Target: a work function of 3.913 eV, with a tolerance of 0.040 eV. Candidates: 12 films that contain gold. Each is calculated in turn with PBE in CP2K 2026.2.

We start from the mean nearest-neighbour distance of each candidate, known from earlier calculations:

| candidate | crystal structure | film | mean nearest-neighbour distance (Å) |
|---|---|---|---|
| Y3AuPt(100) | – | 8 Å, Pt at the surface | 2.8632 |
| InCu2Au2Sn(001) | – | 13 Å, In at the surface | 2.7497 |
| GaInAu(111) | – | 7 Å, In at the surface | 2.7214 |
| YAuPb(110) | half-Heusler | 11.9 Å | 2.9373 |
| Cu2Au2SnSb(001) | – | 13 Å, Sb at the surface | 2.7344 |
| Zr4CuAuPt2(110) | – | 9 Å, Au at the surface | 2.8155 |
| CuAuSn(001) | – | 13 Å, Sn at the surface | 2.7504 |
| Cu2AuSn(10-10) | – | 7 Å, Au at the surface | 2.5537 |
| CoAuAs2(10-10) | P-3m1 | 6.7 Å | 2.4347 |
| AlAu2(110) | – | 9 Å, Al at the surface | 2.7166 |
| AgAu(11-20) | R-3m | 8.8 Å | 2.8416 |
| GaAuGe(111) | – | 7 Å, Ge at the surface | 2.6564 |

The choice is guided by earlier results for films that contain gold, where a larger mean nearest-neighbour distance mostly went along with a smaller work function.

For CoAuAs2(10-10), the first crystal calculated, the work function is 4.834 eV. The value is above the target. A larger mean nearest-neighbour distance is therefore sought, and GaAuGe(111) (2.6564 Å) is calculated next, giving 4.520 eV. The last value is too high. A larger mean nearest-neighbour distance points to AgAu(11-20), at 2.8416 Å, which gives 4.545 eV. With AgAu(11-20), the value moved the wrong way despite the guide, which shows that the mean nearest-neighbour distance does not decide everything. We carry on. Since the value is too high, the next crystal needs a larger mean nearest-neighbour distance. YAuPb(110) has a mean nearest-neighbour distance of 2.9373 Å. Its calculated value is 3.935 eV. This crystal meets the target, and the search ends after four runs.